How I found the strain along [1-100] under uniaxial stress for a chosen mean nearest-neighbour distance in Li2TaNbO6 (R-3)

At what strain along [1-100] under uniaxial stress does Li2TaNbO6 (R-3) reach a mean nearest-neighbour distance of 1.9996 Å, within 0.0004 Å? I worked it out with PBE calculations in VASP. Runs are only possible at -1.5, -0.75, 0, +0.75 and +1.5 %, so I'll stick to those.

First I tried -0.75 %. That gives 1.9935 Å. The current value is too low. I went to 0 % because stretching a crystal usually moves its atoms apart, and that run returned 1.9982 Å.

That step went the right way but not far enough, so I went further, to +1.5 %. It gives 2.0004 Å. A straight line through the last two runs reaches the target at about +0.95 %. The nearest setting I can use is +0.75 %, which gives 1.9994 Å. This is close enough to 1.9996 Å, so no further runs were needed.